Which of the crystals that contain tellurium has the desired longitudinal speed of sound

Which of 11 crystals that contain tellurium has a longitudinal speed of sound of 2.65 km/s, within 0.06 km/s? To answer this, MACE-MPA-0 calculations are run in MACE on one candidate after another. The volume per atom of each candidate, known from earlier calculations, is listed in the table below.

```
candidate            volume per atom (Å³)
BaSrCuTeO2 (P4/mmm)                  21.1
Cd6TeSe5 (Cm)                        31.3
Mn2TeS (P-6m2)                       20.1
PtPbTeS (R3m)                        24.3
Zr2AlBiTe2 (P-4m2)                   23.9
Rh3Pb2Te2 (R-3m)                     22.5
Zn4CdTeS4 (R3m)                      23.1
In4TeSeO4 (C2/m)                     19.5
Ga2FeTe4 (P-42m)                     31.2
SrPtTeO6 (P312)                      14.8
Hg4Te2SeS (P3m1)                     33.1
```

For crystals that contain tellurium, it is known from earlier results that the volume per atom and the longitudinal speed of sound mostly move in opposite directions: those with a larger volume per atom tend to have a lower longitudinal speed of sound. This served as a guide in choosing.

The search begins with Rh3Pb2Te2, for which the calculation gives 3.19 km/s. Since the result lies above the target, the next candidate should have a larger volume per atom. This is PtPbTeS, with 24.3 Å³, and its calculation gives 2.67 km/s. This crystal is therefore the one that was sought, found after two runs.